### Adjustment of pressure to set the volume per atom of Ca2ZrSnO6 (P4/mmm)

Problem: find the pressure at which the volume per atom of Ca2ZrSnO6 (P4/mmm) reaches 13.63 Å³ within 0.04 Å³. The volume per atom is calculated with PBE in VASP. Only the settings 0, 2.5, 5, 7.5 and 10 GPa can be computed.

Starting at 0 GPa, the result is 13.82 Å³. Present result: too high. Relevant relation: pressure lowers the volume per atom. Next setting: 2.5 GPa. Result at 2.5 GPa: 13.60 Å³. The result lies within the tolerance, so the search ends here.